The aim here is to find the strain along [010] under uniaxial stress at which BaTi2PbO6 (Amm2) has a density of 7.006 g/cm³, give or take 0.006 g/cm³. Each run uses PBEsol in Quantum ESPRESSO 7.5. The available settings are limited to 0, +0.8, +1.6 and +2.4 %.

We start at +1.6 %, which gives 7.051 g/cm³. The value so far is too high. Since stretching a crystal usually lowers its density, the next run uses +2.4 %, which gives 7.008 g/cm³. This result is within tolerance, and the search is done.